The pressure is sought at which Ga2B4AsN5 (P3m1) has a density of 4.35 g/cm³, to within 0.01 g/cm³. The density is calculated with PBE+D3(BJ) using VASP. Runs can be performed at 0, 0.5, 1 and 1.5 GPa, and at no other setting.

The first run, at 0 GPa, gives 4.20 g/cm³. It is known that pressure raises the density. As the value was too low, the search moved to 0.5 GPa, and the result was 4.26 g/cm³. The direction was correct but the step too small. Continuing to 1.5 GPa gives 4.35 g/cm³. This lies within the tolerance of the target value, and the search ends here.